## Search over strain along [0001] under uniaxial stress for a target density of Ga3AlAs4 (P3m1)

The task is to find the strain along [0001] under uniaxial stress at which the density of Ga3AlAs4 (P3m1) reaches 4.888 g/cm³, within 0.006 g/cm³. This is determined by calculations with LDA in VASP. Settings other than 0, +1.2, +2.4 and +3.6 % cannot be run.

At 0 %, the calculated value is 5.011 g/cm³.
The current result is too high. Since stretching a crystal usually lowers its density, the next run uses +2.4 %, on the side this indicates. It gives 4.932 g/cm³.
A linear estimate from the last two points puts the target near +3.7 %. The run at +3.6 %, the closest available setting, gives 4.892 g/cm³.
The deviation from the target is within the tolerance, which ends the search.